Which strain along [001] under uniaxial stress brings the minimum direct gap of AlGaB2N4 (Amm2) to 4.501 eV, within 0.010 eV? Calculations with HSE06@PBE in GPAW 26.7.0 can answer this. Structural relaxation was carried out separately, with PBEsol, prior to these calculations. Runs are possible at -2, -1, 0, +1 and +2 % and at no other settings.

At +1 %, the calculation gives 4.609 eV.

That is too high, and a single run does not show which way to go, so the next run was at -1 %. It gave 4.499 eV. That is close enough to the target of 4.501 eV, and the search concludes after two runs.